To find where the density of TaCu3S4 (P-43m) comes to 5.022 g/cm³, within 0.010 g/cm³, we vary the biaxial strain in the (001) plane and calculate each setting with PBEsol in VASP. Each candidate setting must come from this list: -1.6, -0.8, 0, +0.8 and +1.6 %.

At -1.6 %, the calculation returns 5.309 g/cm³.
The value so far is too high. Since stretching a crystal usually lowers its density, the next run moves to -0.8 %, which gives 5.237 g/cm³.
A straight line through the last two runs reaches the target at about +1.59 %. The nearest available setting is +1.6 %, and it gives 5.026 g/cm³.
This one is within the tolerance, and the search finishes.

Every run mentioned so far appears in the table below, listed in the order it took place.

\begin{tabular}{lr}
\hline
strain (\%) & density (g/cm³) \\
\hline
-1.6 & 5.309 \\
-0.8 & 5.237 \\
1.6 & 5.026 \\
\hline
\end{tabular}